Candidate by candidate, AM05 calculations in SIESTA test 9 crystals that contain potassium for a maximum zone-centre phonon frequency without LO shift within 8.00 cm⁻¹ of 345.53 cm⁻¹. The following table gives the known mean atomic mass of each candidate.

| candidate | structure | mean atomic mass (u) |
|---|---|---|
| Rb3K3Cu2O2 | P-4m2 | 53.28 |
| KMgP | P4/nmm | 31.46 |
| K6SeC | R-3m | 40.70 |
| KMgScN2 | P-4m2 | 27.27 |
| KHgAs | P6_3mc | 104.87 |
| K2SnO2 | Immm | 45.78 |
| KF | rock salt | 29.05 |
| KBaI2Br | P4/mmm | 102.03 |
| KGeI2Br | P4/mmm | 89.09 |

For crystals that contain potassium, earlier results link the two properties in opposite directions: where the mean atomic mass is higher, the maximum zone-centre phonon frequency without LO shift is mostly lower. That pattern steers the search.

First up is K2SnO2, yielding 333.07 cm⁻¹. To raise the value, we try K6SeC, with a mean atomic mass of 40.70 u, which is lower. It returns 287.47 cm⁻¹. Against expectation, K6SeC takes the result further from the target. The mean atomic mass clearly does not settle everything, and the search goes on. Since the value lies below the target, we choose KMgScN2 for its lower mean atomic mass, 27.27 u. Its result is 507.48 cm⁻¹. The last two results, joined by a straight line, suggest a mean atomic mass of about 37.16 u. Among those left, KMgP (31.46 u) fits best. Its result is 348.23 cm⁻¹. The result meets the target of 345.53 cm⁻¹, so this crystal is the answer.